A crystal among crystals of space group P4mm with the target density

To find which of 12 crystals of space group P4mm has a density within 0.3 g/cm³ of 8.8 g/cm³, I calculated the candidates in turn with PBE, using Quantum ESPRESSO 7.5.

The mean atomic mass is already known for every candidate, and I list it below.

```
candidate   mean atomic mass (u)
BaTi2PbO6                  53.63
NaInO2                     42.45
NbW2Mo                    139.13
BaZrAl4Au4                112.44
MnFeCoPt                   91.20
SrTiO3                     36.70
AlCuIrRu                   95.95
SrYCuAgO5                  47.55
MnFeCoPd                   69.03
NaSn2BiO6                  56.54
LaZn2PC                    62.53
TiAlCoCu                   49.33
```

I chose with one rule in mind: for crystals of space group P4mm, earlier results show the mean atomic mass and the density mostly rise together, so a higher mean atomic mass points to a higher density. The first crystal I calculated was TiAlCoCu, which gave 6.3 g/cm³. Too low. Next I took MnFeCoPd, whose mean atomic mass is higher (69.03 u), and got 8.7 g/cm³. So this is the crystal I was looking for, and I stopped after two runs.